To see where the density of CsKMgSe2 (P-4m2) comes to 3.582 g/cm³ within 0.020 g/cm³, I varied the pressure and calculated each case with SevenNet-0+D3(BJ) in SevenNet 0.13.0. The settings available to me are 0, 1.5, 3 and 4.5 GPa, and nothing in between.

I began with 3 GPa, which gave 3.747 g/cm³. The last result was too high, and since pressure raises the density, 1.5 GPa was the sensible next setting. That run gave 3.582 g/cm³. That falls within the tolerance, so I did not need further runs. It took two runs in all.